At what pressure does the minimum direct gap of Al3As2P (P3m1) come to 2.33 eV within 0.01 eV? I determined this with PBEsol calculations in VASP. The available runs cover 0, 1, 2, 3 and 4 GPa and nothing in between.

At 0 GPa the result is 2.10 eV.

My first run used a setting at one end of the available range, and the value came out too low. That left only the settings on one side. I ran 2 GPa next, and it gave 2.23 eV.

From a straight line through the last two runs I expect the target near 3.5 GPa, so I go to 4 GPa, the closest available. The result is 2.33 eV.

That is within the tolerance, so I ended the search here after three runs.